## Screening of copper-doped crystals that contain platinum by substitution energy

Among 11 copper-doped crystals that contain platinum, the one with a substitution energy of -0.56 eV, within 0.06 eV, was sought. The substitution energy was calculated for one candidate at a time with MACE-MPA-0 in MACE.

The distance to the site's neighbours of each candidate, as known from earlier calculations, is listed in the following table.

```
candidate     crystal structure                      defect  mean distance to neighbours (Å)
AlPt3                    P4/mbm  Cu-doped, cell of 32 atoms                            2.810
CoNiPt2Si4                   Pm  Cu-doped, cell of 32 atoms                            2.558
MnPt3                Cu3Au type  Cu-doped, cell of 32 atoms                            2.776
Al6NiPt3                   P3m1  Cu-doped, cell of 30 atoms                            2.677
NiPdPt2Si4                   Pm  Cu-doped, cell of 32 atoms                            2.606
Ni4Pt4Si5Ge3                 Pm  Cu-doped, cell of 32 atoms                            2.611
AuPt3                Cu3Au type  Cu-doped, cell of 32 atoms                            2.777
PdPtS2                     Pmm2  Cu-doped, cell of 32 atoms                            2.325
PtRu2                       R32  Cu-doped, cell of 24 atoms                            2.725
FeNiPt2                  P4/mmm  Cu-doped, cell of 32 atoms                            2.704
Pd2Pt                     P-3m1  Cu-doped, cell of 27 atoms                            2.764
```

Earlier results for copper-doped crystals that contain platinum show that those with a larger distance to the site's neighbours mostly have a lower substitution energy. This relation was used to guide the choice of candidates.

A value of 1.14 eV was obtained for the first candidate, Cu-doped Ni4Pt4Si5Ge3. The target having been exceeded, Cu-doped AuPt3 was chosen for its larger distance to the site's neighbours of 2.777 Å. Its calculation gave -0.60 eV. The search was accordingly concluded, this crystal being the one that was looked for.